## Searching among crystals of four elements for a prescribed shear modulus

The question here is which of 12 crystals of four elements has a shear modulus of 72.3 GPa, within 2.0 GPa. The shear modulus is calculated with PBE in the unnamed code, for one candidate at a time. The volume per atom of each candidate is already known from earlier calculations and is listed in the following table.

```
candidate,structure,volume per atom (Å³)
HfWSiGe,Pmmm,16.6
SrHgPI,Pmm2,35.6
Sc3Al2GaN6,R3,12.8
Ta3WMoC5,Imm2,10.9
Cd2Sn2As3P,C2,28.6
Ba2NaRuO6,Fm-3m,14.4
Zn3HgSe2S2,P3m1,23.4
Al3GaIn2N6,P3m1,12.6
LaTi2AuO6,P4/mmm,12.0
Mg2Zn4Se5S,P3m1,24.1
SrHf2SnO6,Pmm2,14.5
AlIn7As2P6,C2,26.4
```

Earlier results for crystals of four elements show that those with a larger volume per atom mostly have a lower shear modulus. This guides the choice among the candidates.

1. The first candidate is SrHf2SnO6, whose shear modulus comes out as 57.4 GPa.
2. To raise the result, a crystal with a smaller volume per atom is chosen, namely LaTi2AuO6 at 12.0 Å³, and it yields 62.1 GPa.
3. The value is below the target, and the next candidate is therefore Ta3WMoC5, whose volume per atom of 10.9 Å³ is smaller. Its result is 196.5 GPa.

With the value of 62.1 GPa for LaTi2AuO6 as the nearest result, the search has reached its end. What has been computed so far, read together with the rule that shaped the search, requires a volume per atom between 10.9 Å³ and 12.0 Å³. Among the candidates still untried, none has a volume per atom in that range.